# Finding the share of Hf replaced by Ti for a set lattice parameter c in ZrHf3O8 (I-42m)

The task is to find the share of Hf replaced by Ti that brings the lattice parameter c of ZrHf3O8 (I-42m) to 10.5332 Å, within 0.0060 Å. Each run uses PBE in GPAW 26.7.0. Runs are possible at 0, 33.3, 66.7 and 100 % only.

Starting at 0 %, the calculation gives 10.4738 Å. The first result, from a setting at the end of the range, lies below the target. The remaining settings all lie on one side, and the search picks 33.3 % from them. This run returns 10.4931 Å. The direction is right, the step too small. The next run, at 100 %, gives 10.5937 Å. A straight line through the two latest results meets the target near 60 %. The closest available setting is 66.7 %, which gives 10.5297 Å. This result is close enough to 10.5332 Å, and the search ends after four runs.